### Selecting one of the crystals of space group R3 by minimum direct gap

This section records a search among 14 crystals of space group R3 for one with a minimum direct gap of 4.22 eV, within 0.08 eV. Each candidate was calculated in turn with PBEsol in ABINIT. For each candidate, the formation energy is already known from earlier calculations. I collect these values in the following table.

| candidate | formation energy (eV/atom) |
|---|---|
| Li2HfMoO6 | −2.520 |
| ScGaIn2O6 | −2.155 |
| LiTaNbAgO6 | −2.303 |
| Hf2ZnCdO6 | −2.604 |
| Y2GaInO6 | −2.619 |
| Al2GaInO6 | −2.404 |
| YGa2InO6 | −2.194 |
| ScAl2InO6 | −2.822 |
| LaYSc2O6 | −3.462 |
| ZnCdGe2O6 | −1.572 |
| GaIn2BiO6 | −1.549 |
| HfZn2SiO6 | −2.439 |
| Sc3GaO6 | −3.171 |
| Mg2SiGeO6 | −2.521 |

For crystals of space group R3, earlier results indicate that a higher formation energy mostly goes with a smaller value of minimum direct gap, and I chose the candidates with this in mind. My first calculation was for LiTaNbAgO6. The result is 2.57 eV. Too low, so I looked for a lower formation energy and took LaYSc2O6 (−3.462 eV/atom). The result is 4.18 eV. So this is the crystal that the search was meant to find, reached after two runs.